Which pressure gives CoSbS (Pmn2_1) the right mean nearest-neighbour distance

At which pressure does CoSbS (Pmn2_1) reach a mean nearest-neighbour distance of 2.3018 Å, within 0.0020 Å? We answer that by running PBEsol calculations in CP2K 2026.2. Keep in mind that the choices are 0, 2.5, 5 and 7.5 GPa. We can't do a run at any other setting.

At 0 GPa, the result is 2.3291 Å.

So far the result is too high. The physics helps here: pressure usually brings the atoms closer together. Following that, we pick 2.5 GPa, which comes out at 2.3143 Å.

A straight line through the last two runs hits the target at about 4.6 GPa. The nearest setting we can use is 5 GPa, which gives 2.3010 Å.

This result meets the target within the tolerance, and with three runs made, we're finished.